Which of 12 crystals of space group Pm has a volume per atom of 26.52 Å³, within 0.60 Å³? Candidates are calculated one at a time with PBEsol in VASP. Known mean atomic mass for all candidates:

| candidate | mean atomic mass (u) |
|---|---|
| Ge5SnN8 | 42 |
| Al5Ni2Cu | 39 |
| Si5SnC6 | 28 |
| SnPb3Te2Se2 | 144 |
| Si12Ge3C | 35 |
| Si3Ge3P8 | 39 |
| Al3GaPN3 | 28 |
| Co2Sb2PS | 71 |
| Nb5Pt3Si8 | 80 |
| Si2Sn | 58 |
| Al2Ga3In3As8 | 75 |
| Y3Sc2B3N8 | 31 |

For crystals of space group Pm, past results show a higher mean atomic mass usually together with a larger volume per atom. Candidates are picked accordingly.

1. First candidate: Al3GaPN3, with a volume per atom of 12.69 Å³.
2. Since this falls short, a candidate with a higher mean atomic mass is chosen: Nb5Pt3Si8 (80 u), which returns 14.95 Å³.
3. The result lies below the target, so the search moves to a higher mean atomic mass. SnPb3Te2Se2, at 144 u, gives 30.53 Å³.

No crystal found for the target of 26.52 Å³. According to the guiding rule and the results collected, a suitable crystal would have its mean atomic mass somewhere from 80 u to 144 u. None of the remaining untried candidates has a mean atomic mass in that window. Closest was SnPb3Te2Se2, at 30.53 Å³.